I want to find the biaxial strain in the (001) plane at which the static permittivity of Sc2InN3 (Immm) reaches 38.33, within 0.80, using PBEsol calculations in VASP. For this, I am restricted to runs at -2.4, -1.2, 0, +1.2 and +2.4 %.

First setting tried: 0 %. Result: 43.74. Above target. One run is not enough to choose a direction, so next is +1.2 %, giving 48.67. The last two runs, joined by a straight line, point to about -1.3 %. The closest I can take is -1.2 %, which gives 40.57. By a straight line through the last two results, the target lies at about -1.9 %. I ran the nearest setting, -2.4 %, and got 38.68. That meets the target: -2.4 % gives 38.68, after four runs in total.